The question is which of 12 crystals that contain magnesium has a band gap of 3.36 eV, within 0.20 eV. The band gap is calculated one candidate at a time with TPSS in VASP. Structural relaxation was done separately, using PBEsol. The following table gives the mean atomic mass of all candidates. These values were available before the search.

| candidate | structure | mean atomic mass (u) |
|---|---|---|
| Na4MgCdCl8 | P2/m | 36.6 |
| Mg2AgPt | P4/mmm | 87.9 |
| MgCdTe2 | P4/mmm | 98.0 |
| MgAl4SnN6 | Cm | 27.9 |
| MgNiSb | half-Heusler | 68.3 |
| Mg2SiH2O5 | Imm2 | 15.9 |
| Mg2ZrGeO6 | Pmm2 | 30.8 |
| MgZrAl4N6 | Cm | 25.6 |
| MgAl4GeN6 | Cm | 24.1 |
| MgTe | wurtzite | 76.0 |
| MgZn3O4 | P4/mmm | 35.6 |
| Mg3Zn2O5 | I4/mmm | 28.4 |

The choice of candidates follows a trend seen in earlier results for crystals that contain magnesium. In these, a higher mean atomic mass usually comes with a smaller band gap. The calculation for Mg3Zn2O5 comes first. It yields 2.17 eV. The value is below the target. The next candidate needs a lower mean atomic mass. Mg2SiH2O5 has 15.9 u and gives 4.74 eV. A straight line through the last two results puts the target at a mean atomic mass of about 22.6 u. Of the crystals left, MgAl4GeN6 comes nearest with 24.1 u, and it gives 3.28 eV. This is the crystal that was looked for. No further candidates need to be checked.